Among 10 films with (100) faces that contain platinum, I looked for one with a surface energy of 2.540 J/m² (within 0.050 J/m²), calculating candidates one by one with MEAM in LAMMPS. For each candidate, the mean nearest-neighbour distance from earlier calculations is as follows.

```
candidate    crystal structure    film  mean nearest-neighbour distance (Å)
Cu5Pt(100)                C2/m  10.5 Å                                 2.54
Ni3Pt2(100)               C2/m  11.2 Å                                 2.55
Ni6Pt(100)                C2/m  15.0 Å                                 2.49
VPt3(100)               I4/mmm   3.8 Å                                 2.59
Ni4Pt3(100)               C2/m  10.7 Å                                 2.54
Ni3Pt(100)                C2/m  12.7 Å                                 2.50
CuPt(100)                 C2/m   6.6 Å                                 2.54
Al2Pt(100)              I4/mcm  12.2 Å                                 2.51
PtMo(100)                 Pmma   4.5 Å                                 2.74
TiPt(100)                 Pmma  11.4 Å                                 2.77
```

Earlier results for films with (100) faces that contain platinum show that those with a larger mean nearest-neighbour distance mostly also have a higher surface energy, and this is used to guide the choice of candidates. The first candidate is Al2Pt(100), with a calculated surface energy of 0.548 J/m². Too low, so TiPt(100) was next, as its mean nearest-neighbour distance of 2.77 Å is larger. The result was 2.517 J/m². The result agrees with 2.540 J/m², which identifies this crystal as the one sought.